Question: which biaxial strain in the (001) plane gives CaCoAgAs2 (I-4m2) a maximum atomic spin moment of 1.324 μB, to within 0.005 μB? Runs with the unnamed plane-wave code at the PBE level settle it. No setting other than -1.5, -1, -0.5 and 0 % can be run.

The first run, at -1.5 %, gives 1.351 μB. Since the first run was already at an end of the range and came out too high, all remaining settings lie on one side. -0.5 % is next and gives 1.286 μB. A linear estimate from the last two runs puts the target at about -1.08 %, so we run the closest setting, -1 %, and get 1.321 μB. That matches 1.324 μB within tolerance, so the search stops here, after three runs.